Runs with PET-MAD-S 1.6 in UPET determine at which biaxial strain in the (001) plane the density of LaCuSeO (P4/nmm) comes to 6.78 g/cm³, within 0.01 g/cm³. Calculations are available only at 0, +1, +2 and +3 %.

We start at 0 % and obtain 6.82 g/cm³. The value so far is too high. Since stretching a crystal usually lowers its density, the next setting is +1 %, which gives 6.78 g/cm³. With the target of 6.78 g/cm³ met within tolerance, no further run is needed. The search took two runs.